At which share of Hf replaced by Zr does the lattice parameter c of Hf3CN2 (P2_1/m) reach 7.9944 Å, within 0.0070 Å? r2SCAN calculations in VASP 6.6.1 answer this. Only the settings 0, 33.3, 50, 83.3 and 100 % can be computed.

The search starts at 100 %, which gives 8.0143 Å. The opening run, at an extreme setting, gave too high a value. That leaves settings on a single side. Next is 83.3 %, with a result of 7.9905 Å. This is within the tolerance, so the search ends.